Goal: find the pressure that gives MgAl2C2 (P-3m1) a lattice parameter c of 5.69 Å, to within 0.01 Å. Method: PBEsol in VASP. Only 0, 2, 4 and 8 GPa can be used as settings.

We start at 0 GPa. The result is 5.77 Å. We try 4 GPa next, because the value is too high and pressure usually shortens the lattice parameters. The run gives 5.69 Å. Close enough. The search stops after two runs.